The pressure at which the density of CuS (P4_2/mmc) reaches 5.2 g/cm³, within 0.1 g/cm³, was determined from PBE calculations performed with VASP. The available settings are restricted to 0, 5, 10 and 20 GPa.

The first calculation, performed at 0 GPa, yielded 4.3 g/cm³.

The value obtained so far was too low. Since pressure raises the density, the search moved to 5 GPa, which gave 4.6 g/cm³.

The result moved toward the target without reaching it. A run at 10 GPa, further in the same direction, gave 4.8 g/cm³.

The target is reached at about 20.0 GPa according to a straight line through the last two results. At 20 GPa, the closest available setting, 5.2 g/cm³ was found.

Agreement within the tolerance was thereby reached after four runs, and the search was ended.

All runs described above are listed in the following table in the order in which they were performed.

```
pressure (GPa)	density (g/cm³)
0	4.3
5	4.6
10	4.8
20	5.2
```